The search covers 13 films that contain aluminium, looking for one with a work function of 4.71 eV, within 0.03 eV. Each candidate is calculated separately with PBEsol in GPAW. Earlier calculations supply one number per candidate, the mean nearest-neighbour distance:

| candidate | crystal structure | film | mean nearest-neighbour distance (Å) |
|---|---|---|---|
| Al12Mo(001) | Im-3 | 7.5 Å | 2.6748 |
| AlGaCu(110) | half-Heusler | 8.1 Å | 2.4920 |
| Al4Ga5In(10-10) | – | 8 Å, In at the surface | 2.7910 |
| Ti2Al3Ir3(111) | – | 9 Å, Ir at the surface | 2.5748 |
| Al4Cu(001) | I4/m | 3.9 Å | 2.5718 |
| Li4Zn3Al(111) | – | 14 Å, Al at the surface | 2.5912 |
| Al2CuAu(100) | P2_1/m | 6.2 Å | 2.4968 |
| AlInBAs3(100) | Imm2 | 7.6 Å | 2.3039 |
| Al4Ni3(001) | C2/m | 13.6 Å | 2.3833 |
| TiAlCoCu(110) | P4mm | 4.0 Å | 2.4024 |
| Li3Al2(10-11) | R-3m | 11.1 Å | 2.7257 |
| AlGa(10-10) | R-3m | 8.3 Å | 2.7614 |
| AlIr(110) | CsCl type | 8.5 Å | 2.5439 |

The search is guided by earlier results for films that contain aluminium, in which a larger mean nearest-neighbour distance usually came with a smaller work function.

The search starts with Al4Cu(001), whose work function turns out to be 4.36 eV. The result lies below the target. We move to a crystal with a smaller mean nearest-neighbour distance, AlGaCu(110) (2.4920 Å), and get 4.71 eV. This crystal meets the target, and the search stops here.